Finding a crystal with a wanted band gap among crystals that contain arsenic

I searched 8 crystals that contain arsenic for a band gap of 0.68 eV, allowing 0.03 eV. The calculations were made with PBEsol+D3(BJ)+SOC in GPAW 26.7.0, one candidate after another. The structures were not relaxed in these calculations but had been relaxed with PBEsol before.

Each candidate's mean atomic mass, known in advance, is given below:

| candidate | structure | mean atomic mass (u) |
|---|---|---|
| Al4SbAs2P | Cm | 51.31 |
| B4SbAs3 | P-43m | 48.72 |
| Ga4SbAs3 | P-43m | 78.18 |
| AlAs | zinc blende | 50.95 |
| Ga2AsP | Cm | 61.34 |
| Al4SbAs3 | P-43m | 56.81 |
| In4SbAs3 | P-43m | 100.73 |
| InAs | rock salt | 94.87 |

Among crystals that contain arsenic, a higher mean atomic mass has mostly gone together with a smaller band gap in earlier results, and this guided the search.

For Ga4SbAs3, the first candidate, the result was 0.00 eV. To bring the value up, the next crystal needed a lower mean atomic mass. I took B4SbAs3, with 48.72 u, and the result was 0.82 eV. A straight line through the last two results puts the target at a mean atomic mass of about 53.75 u. Of the candidates left, Al4SbAs2P comes nearest, at 51.31 u, and it gave 0.69 eV. That result identifies the crystal I was looking for, and no further candidates were examined.